Which of the crystals of two elements has the wanted longitudinal speed of sound?

The task is to find which of 8 crystals of two elements has a longitudinal speed of sound of 4.040 km/s, within 0.080 km/s. For this, the longitudinal speed of sound of one candidate after another is calculated with RPBE+D3, using GPAW. The mean nearest-neighbour distance of each candidate is known from earlier calculations and is listed in the following table.

```
candidate    structure  mean nearest-neighbour distance (Å)
GaP        zinc blende                                 2.39
GaSb       zinc blende                                 2.68
AlAs       zinc blende                                 2.47
AlSb       zinc blende                                 2.68
GaN        zinc blende                                 1.99
InP           wurtzite                                 2.57
GaAs       zinc blende                                 2.49
CdTe          wurtzite                                 2.84
```

From earlier results it is known that, for crystals of two elements, the longitudinal speed of sound is mostly lower when the mean nearest-neighbour distance is larger. This rule, which is limited to crystals of two elements, is followed here.

First, GaAs is calculated, and a value of 4.863 km/s is found. The result lies above the target. For this reason GaSb is taken next, as its mean nearest-neighbour distance is larger (2.68 Å). A value of 4.040 km/s is obtained. The crystal that was sought has thus been found.